Calculations with PBE in VASP determine the pressure at which the lattice parameter c of BaSrTi2O6 (P4/mmm) comes to 7.9307 Å, within 0.0080 Å. The choice of setting is restricted to 0, 3, 6 and 12 GPa.

A first run at 0 GPa yields 7.9722 Å. With the value too high and given that pressure usually shortens the lattice parameters, the next run uses 3 GPa. It gives 7.9253 Å. The target 7.9307 Å is met within the tolerance, which ends the search after two runs. Exactly 7.9307 Å lies at about 2.65 GPa, by interpolation between runs.